# Reaching a wanted volume per atom in TiNb5C3N3 (Cm): a scan of the biaxial strain in the (010) plane

For TiNb5C3N3 (Cm), the biaxial strain in the (010) plane is varied until the volume per atom reaches 10.687 Å³ within 0.020 Å³, with each run calculated by PBE in the unnamed code. At settings other than -2.4, -1.6, -0.8 and 0 %, no runs could be done.

We start at 0 %, which gives 10.906 Å³. Up to this point the value was too high. It is known that stretching a crystal usually gives it more volume, so the search moved to -1.6 % and obtained 10.675 Å³. The result lies close enough to 10.687 Å³ to count as a match, and the search stopped here.